The task is to find the biaxial strain in the (0001) plane at which ZrHfTiN3 (P3m1) has a volume per atom of 10.856 Å³, within 0.030 Å³, using PBEsol calculations in VASP. The calculations can only be run at a fixed set of settings: -2.4, -1.2, 0, +1.2 and +2.4 %.

The search opens at +1.2 %, with a result of 10.997 Å³. The result so far is too high, and physics points the way: stretching a crystal usually gives it more volume. Moving accordingly to -1.2 % gives 10.696 Å³.

By a linear estimate from the last two runs, the target lies near +0.1 %. The run at 0 %, the nearest setting available, gives 10.844 Å³. That is within the tolerance, so the search ends after three runs.

Here are all of those runs side by side, in the order in which they were carried out.

\begin{tabular}{lr}
\hline
strain (\%) & volume per atom (Å³) \\
\hline
1.2 & 10.997 \\
-1.2 & 10.696 \\
0 & 10.844 \\
\hline
\end{tabular}